### Target formation energy in crystals that contain niobium

Using PBEsol in VASP, the formation energy is calculated for candidates from 11 crystals that contain niobium in turn until one lies within 0.10 eV/atom of -0.86 eV/atom.

Each candidate's mean atomic mass is known beforehand and is given in the table below.

| candidate | structure | mean atomic mass (u) |
|---|---|---|
| YNbO4 | P2/c | 40.97 |
| NbP | rock salt | 61.94 |
| ZrNb2Pb3O9 | P4mm | 69.51 |
| Nb2WCN2 | P-6m2 | 68.28 |
| Ca2NbAlO6 | P4/mmm | 29.60 |
| Nb2BP | P6_3/mmc | 56.90 |
| HfTa2Nb3C6 | Cm | 74.26 |
| SrNbRu2O6 | Fm-3m | 47.87 |
| Nb2MoSi6 | C222 | 50.03 |
| TiTaNb2 | Pmmm | 103.66 |
| Nb7MoN8 | Pmmm | 53.65 |

To steer the search, the trend from earlier results for crystals that contain niobium is used. Where the mean atomic mass is higher, the formation energy is mostly higher as well.

For the first candidate, SrNbRu2O6, the formation energy comes out as -1.20 eV/atom.

The value falls short of the target, so the search moves to a higher mean atomic mass. Nb7MoN8, at 53.65 u, gives -1.09 eV/atom.

Fitting a straight line to the last two points gives a target mean atomic mass near 65.74 u. Nb2WCN2, with 68.28 u, is the nearest candidate left and gives -0.78 eV/atom.

This crystal is the one that was looked for, and the search ends here.